Question: which of 10 crystals of space group Fdd2 has an effective electron mass of 0.75 mₑ, within 0.03 mₑ? The effective electron mass is calculated for one candidate at a time, with PBEsol in VASP.

The table below gives the band gap of the candidates as found in earlier calculations.

| candidate | band gap (eV) |
|---|---|
| As2Se5 | 1.38 |
| LiAgH4N2 | 2.71 |
| NaLiH4N2 | 2.18 |
| NaBiTe2 | 0.57 |
| Au2GeS3 | 0.60 |
| P2S5 | 1.46 |
| V2Te2O9 | 2.09 |
| As2O3 | 3.49 |
| Nb2Te2O9 | 2.81 |
| Ta2Te2O9 | 2.75 |

Earlier results for crystals of space group Fdd2 show that those with a larger band gap mostly have a larger effective electron mass. This guides the choice.

First candidate: Ta2Te2O9, with an effective electron mass of 0.91 mₑ.

Since the value is too high, a crystal with a smaller band gap is chosen next. This is LiAgH4N2, with 2.71 eV, and it gives 0.75 mₑ.

This crystal fits the target, and the search ends after two runs.